There are 13 crystals that contain indium to choose from. We look for one with a band gap of 0.280 eV, within 0.060 eV, calculating one candidate at a time with r2SCAN in GPAW 26.7.0. A separate relaxation with PBEsol supplied the crystal structures. We know the mean atomic mass of all candidates beforehand. It is given in the table.

| candidate | mean atomic mass (u) |
|---|---|
| Al2Ga3InP6 (P3m1) | 46.98 |
| InFeH2O4 (Amm2) | 29.58 |
| GaInSbP (R3m) | 84.32 |
| Ga2In4As5P (C2) | 83.69 |
| Ga2InSb2P (P3m1) | 88.13 |
| Sc2InN3 (I4/mmm) | 41.13 |
| Al3In (Cmmm) | 48.94 |
| Al2InBi3 (P3m1) | 132.62 |
| GaIn3Sb2As2 (Pmm2) | 100.94 |
| GaInN2 (R3m) | 53.14 |
| AlInSbAs (Pmm2) | 84.62 |
| InBi (NiAs type) | 161.90 |
| KInP2Te7 (C2) | 100.82 |

Among crystals that contain indium, a higher mean atomic mass has in earlier results mostly gone together with a smaller band gap. The search draws on this tendency. Starting with GaIn3Sb2As2, we obtain 0.000 eV. The value lies below the target. A lower mean atomic mass is called for, and Ga2In4As5P, at 83.69 u, gives 0.381 eV. The straight line through the previous two results points to a mean atomic mass of about 88.26 u. The nearest candidate left is Ga2InSb2P, whose mean atomic mass is 88.13 u. The result is 0.311 eV. This meets the target of 0.280 eV within the tolerance. The crystal sought has been found after three runs.